### Crystals that contain rhodium screened for a wanted minimum direct gap

Among 10 crystals that contain rhodium, we looked for a minimum direct gap of 0.87 eV, within 0.03 eV. The minimum direct gap was computed with PBE in Quantum ESPRESSO for one candidate at a time. The table lists the mean atomic mass of each candidate, which was already known.

| candidate | structure | mean atomic mass (u) |
|---|---|---|
| LiRhO2 | Fd-3m | 35.46 |
| CaZnRh4O8 | F-43m | 46.08 |
| CaRh2O4 | spinel | 44.27 |
| ZnCdRh4O8 | F-43m | 51.24 |
| ZnRh2O4 | spinel | 47.89 |
| NaRhO2 | R-3m | 39.47 |
| LiRhO2 | R-3m | 35.46 |
| Rb4AuRhC4 | P-3m1 | 68.98 |
| Rh2S3 | R-3c | 60.40 |
| NaRhO2 | Fd-3m | 39.47 |

We guided the choice by a trend seen in earlier results for crystals that contain rhodium. Those with a higher mean atomic mass mostly show a smaller minimum direct gap. The first candidate is ZnCdRh4O8. Its minimum direct gap is 0.74 eV. The value is too low. The next candidate, CaZnRh4O8, has a lower mean atomic mass of 46.08 u and gives 0.88 eV. It is therefore the crystal we were looking for. The search took two runs.